### Finding the pressure at which Ca2GeO4 (I4/mmm) reaches a target minimum direct gap

For Ca2GeO4 (I4/mmm), we look for the pressure that brings the minimum direct gap to 4.890 eV, within 0.050 eV. The runs are done with r2SCAN in the unnamed plane-wave code. Runs can only be done at 0, 5, 10 and 15 GPa. Nothing in between is available.

A first run at 15 GPa gives a value of 5.454 eV. With the first run at an extreme setting giving too high a value, there was only one way to go, and 5 GPa was run next, giving 4.870 eV. That is close enough to the target of 4.890 eV, so the search stops here after two runs.